Target: a density of states near the Fermi level of 0.654 states/eV per atom, within 0.020 states/eV per atom. Candidates: 10 crystals of space group P4/nmm that contain germanium. Method: PBE in Quantum ESPRESSO, one candidate per run. The mean nearest-neighbour distance of every candidate is known from earlier calculations:

```
candidate  mean nearest-neighbour distance (Å)
TaPdGe                                   2.636
CaBe2Ge2                                 2.495
PdMoGe                                   2.604
Be2CdGe2                                 2.490
TiPdGe                                   2.611
PdSiGe                                   2.566
NiPdGe                                   2.417
PdIrGe                                   2.443
TaPtGe                                   2.636
MnAlGe                                   2.535
```

Earlier results for crystals of space group P4/nmm that contain germanium show that a larger mean nearest-neighbour distance mostly goes with a higher density of states near the Fermi level. This guides the choice.

1. The search starts with TiPdGe, which gives 0.836 states/eV per atom.
2. Too high, so the search moves to a smaller mean nearest-neighbour distance and takes PdSiGe (2.566 Å), which yields 0.461 states/eV per atom.
3. The last two results, joined by a straight line, place the target at a mean nearest-neighbour distance of about 2.589 Å. PdMoGe, at 2.604 Å, is nearest and gives 0.663 states/eV per atom.

This is the crystal the search was looking for.